A beginner's guide to choosing among germanium-doped crystals by maximum gap near the Fermi level

Using PBE in VASP, we calculate the maximum gap near the Fermi level of one candidate at a time, looking among 12 germanium-doped crystals for one that gives 0.859 eV within 0.100 eV.

Before we start, it helps to look at the distance to the site's neighbours of each candidate, which is known from earlier calculations.

```
candidate   crystal structure                      defect  mean distance to neighbours (Å)
GaAlP2                     Cm  Ge-doped, cell of 24 atoms                           2.4356
AlGa2N3                    R3  Ge-doped, cell of 24 atoms                           1.9499
AlIn2AsP2                P3m1  Ge-doped, cell of 24 atoms                           2.5355
Cr2SiO4                  Fddd  Ge-doped, cell of 28 atoms                           1.7733
Zr2Fe2AsI                 R3m  Ge-doped, cell of 24 atoms                           2.7804
CaAs2O6                 P-31m  Ge-doped, cell of 27 atoms                           1.9184
SiO2                   P3_121  Ge-doped, cell of 27 atoms                           1.7470
GaPO4                     I-4  Ge-doped, cell of 30 atoms                           1.7627
AlN               zinc blende  Ge-doped, cell of 54 atoms                           1.9027
Mg4Si3SnN8                 C2  Ge-doped, cell of 32 atoms                           1.9032
Mg2SiSnN4                 I-4  Ge-doped, cell of 32 atoms                           1.8848
NaMgBO3                  C2/c  Ge-doped, cell of 36 atoms                           1.7704
```

A useful pattern from earlier results: among germanium-doped crystals, a larger distance to the site's neighbours mostly comes with a smaller maximum gap near the Fermi level. We will use this as a guide. Starting with Ge-doped NaMgBO3, we get a maximum gap near the Fermi level of 2.041 eV. We are above the target, so we go to Ge-doped AlGa2N3, whose distance to the site's neighbours of 1.9499 Å is larger. This gives 1.937 eV. To bring the value down toward the target, we try Ge-doped AlIn2AsP2, with a larger distance to the site's neighbours of 2.5355 Å. The result is 0.448 eV. A linear estimate from the last two results suggests a distance to the site's neighbours of about 2.3739 Å. Among the crystals still left, Ge-doped GaAlP2 is nearest, at 2.4356 Å. Its result is 0.925 eV. This lies within the tolerance, so the search ends with this crystal.